We look for the share of Cu replaced by Al at which SrCuO2 (P4/mmm) has a lattice parameter c of 3.442 Å. A deviation of up to 0.002 Å is accepted. Each run is an HSE06 calculation with the unnamed plane-wave code. Only the settings 0, 8.33, 12.5 and 25 % are available for runs.

At 25 %, the first calculation gives 3.410 Å. The opening run used one end of the settings. Its value is below what we want. Only the settings on one side can help now. With 8.33 %, the result is 3.431 Å.

Right direction, too short a step. A run at 0 % gives 3.441 Å. That is close enough to 3.442 Å. We stop after three runs.